# Data for CoPtO2 (R-3m): mean nearest-neighbour distance against strain along [0001] under uniaxial stress

The strain along [0001] under uniaxial stress at which the mean nearest-neighbour distance of CoPtO2 (R-3m) comes to 1.926 Å, within 0.001 Å, is sought. Calculations were performed with PBEsol in the unnamed code. No settings other than 0, +0.75, +1.5 and +2.25 % were considered in the calculations.

The search is started at 0 %, where 1.912 Å is obtained. The next run used +0.75 %, which gave 1.916 Å. This setting was chosen on the side indicated by physics, since stretching a crystal usually moves its atoms apart and the preceding value was too low.

A straight line through the last two runs reaches the target at about +2.62 %. The nearest available setting is +2.25 %, which gives 1.926 Å. The deviation from the target is within the tolerance. The search was therefore closed.

In the table below, the runs described above are given in chronological order.

| strain (%) | mean nearest-neighbour distance (Å) |
|---|---|
| 0 | 1.912 |
| 0.75 | 1.916 |
| 2.25 | 1.926 |